The task is to identify, among 11 crystals of space group P3m1, a crystal whose net spin moment per atom equals 0.55 μB within 0.02 μB. Calculations are performed with PBE in GPAW for one candidate at a time.

Earlier calculations provide the volume per atom for every candidate, and these values are collected in the table below.

```
candidate  volume per atom (Å³)
Ta3Cr3C4                 11.274
NiCuRh                   12.607
TiCrN2                   11.501
CoNiCu                   11.275
MnNiPI                   18.546
TiCrC                    11.294
TaCrCo                   13.977
LiCrAsI                  21.837
Ti2TaCo8W                12.346
CoCuPd                   12.999
HfTa2CrN4                12.930
```

In earlier results for crystals of space group P3m1, those with a larger volume per atom have mostly shown a larger net spin moment per atom too, and the selection of candidates relies on this.

The calculation for CoCuPd, the first candidate, yields 0.66 μB.

Because the last result is too high, we move to TiCrN2, whose volume per atom of 11.501 Å³ is smaller. The calculation yields 0.56 μB.

That agrees with the target of 0.55 μB closely enough, so this is the crystal in question, and the search stops.